Our target is a density of 6.70 g/cm³ for SnC (P6_3mc), with a tolerance of 0.01 g/cm³. The quantity to vary is the strain along [1-100] under uniaxial stress. Calculations are done with PBEsol in VASP. Only the settings -3, -1.5, 0, +1.5 and +3 % are available for the calculations.

The first run is at -1.5 %. It gives 6.88 g/cm³. Physics helps here: stretching a crystal usually lowers its density. The current value is too high. So we move to +1.5 %. Its result is 6.76 g/cm³. From the last two points, a straight line predicts the target at roughly +3.0 %. We choose +3 %, which is closest. The result is 6.70 g/cm³. The value matches the target within the tolerance. The search is complete after three runs.